There are 13 crystals of two elements. We need one with an elastic constant C44 of 40.9 GPa within 2.0 GPa. Each candidate is run separately with CHGNet 0.3.0 in the chgnet package. Earlier calculations give the mean nearest-neighbour distance of each candidate:

```
candidate,mean nearest-neighbour distance (Å)
ScGa (CsCl type),2.900
PbTe (rock salt),3.287
BAs (zinc blende),2.099
GeC (zinc blende),1.994
CdPd (WC type),2.830
AlSb (wurtzite),2.690
TiO2 (P4_2/mnm),1.965
NbP (I4_1md),2.552
HgO (rock salt),2.470
PbSe (rock salt),3.109
NbIr3 (Cu3Au type),2.782
Gd2O3 (P-3m1),2.332
LiAg (CsCl type),2.769
```

For crystals of two elements, earlier results show a trend: those with a larger mean nearest-neighbour distance mostly have a lower elastic constant C44. The search uses this. The first run is on BAs. It gives 25.8 GPa. Too low. Next is a crystal with a smaller mean nearest-neighbour distance: TiO2, at 1.965 Å. It gives 92.0 GPa. The last two results, on a straight line, point to a mean nearest-neighbour distance of about 2.068 Å. GeC (1.994 Å) is nearest and gives 40.4 GPa. This crystal fits the target 40.9 GPa. The search ends here, after three runs.